## Screening crystals that contain molybdenum for a wanted formation energy

Here the search is over 12 crystals that contain molybdenum for a formation energy of −0.4048 eV/atom, allowing 0.0200 eV/atom. The calculations are done one at a time with PBE in the unnamed plane-wave code. Here is the mean atomic mass of every candidate, which is already available.

| candidate | structure | mean atomic mass (u) |
|---|---|---|
| ZrHfMo2Si4 | Pmm2 | 71.74 |
| MoSiGe | Pmn2_1 | 65.55 |
| HfTi2MoO8 | Cmm2 | 41.51 |
| Ta3Mo5Si8 | Pmm2 | 77.95 |
| ZrTaMo2Si4 | Pmm2 | 72.05 |
| Co3Rh3WMo | P-4m2 | 95.66 |
| MnMoB4 | Pmmm | 32.35 |
| CrMo7N8 | Cm | 52.23 |
| W2MoSi6 | C2/m | 70.24 |
| MoSn2 | P6_422 | 111.12 |
| TiMo | R-3m | 71.91 |
| CoMo | R-3m | 77.44 |

To choose the next candidate, it helps that for crystals that contain molybdenum a higher mean atomic mass has mostly gone with a higher formation energy in earlier results.

1. The first candidate is ZrHfMo2Si4, with a formation energy of −0.3459 eV/atom.
2. The value is above the target. A crystal with a lower mean atomic mass is needed, so I took W2MoSi6 (mean atomic mass of 70.24 u), and it gives −0.3925 eV/atom.

So this is the one, and the search ends after two runs.